The target is a pressure of −0.34 GPa for CdS (zinc blende), with a tolerance of 0.09 GPa. We vary the biaxial strain in the plane normal to [001] and calculate each setting with PBE in the unnamed code. Keep in mind that calculations can be run only at -4.09, -2.9, -0.83 and +1.06 %, so the answer has to be one of these settings.

The search begins at −2.9 %, with a result of 0.99 GPa. The result so far is too high, and stretching a crystal lowers the pressure in it. On that basis the search continues with +1.06 %, which returns −0.33 GPa. That is close enough to the target of −0.34 GPa, and the search stops after two runs.